Finding a crystal with a target transverse speed of sound among crystals of two elements

Among 12 crystals of two elements, we look for a transverse speed of sound of 4.51 km/s, within 0.10 km/s, by computing one candidate at a time with r2SCAN+rVV10 in VASP. For every candidate, the mean atomic mass is already known and appears in the table below.

| candidate | mean atomic mass (u) |
|---|---|
| CeO2 (fluorite) | 57.4 |
| ScS (NiAs type) | 38.5 |
| NbIr3 (Cu3Au type) | 167.4 |
| CrSi2 (I4/mmm) | 36.1 |
| CdTe (wurtzite) | 120.0 |
| PbTe (rock salt) | 167.4 |
| ScSe (NiAs type) | 62.0 |
| RuAs2 (Pnnm) | 83.6 |
| Ru3W (Cu3Au type) | 121.8 |
| InBi (zinc blende) | 161.9 |
| Si3Ge (P-4m2) | 39.2 |
| CdSe (rock salt) | 95.7 |

The choice of candidates follows a trend seen in earlier results for crystals of two elements. In these, a higher mean atomic mass usually comes with a lower transverse speed of sound.

ScSe comes first, with a calculated transverse speed of sound of 3.28 km/s.

A lower mean atomic mass should raise the result, so we calculate CrSi2, with 36.1 u, and find 6.11 km/s.

From a straight line through the two most recent results, the target corresponds to a mean atomic mass of about 50.7 u. The closest remaining crystal is CeO2 (57.4 u), with a result of 3.36 km/s.

A straight line through the last two results puts the target at a mean atomic mass of about 48.5 u. Of the remaining candidates, Si3Ge comes closest (39.2 u) and gives 4.57 km/s.

The crystal thus meets the target of 4.51 km/s, and no further candidate is needed.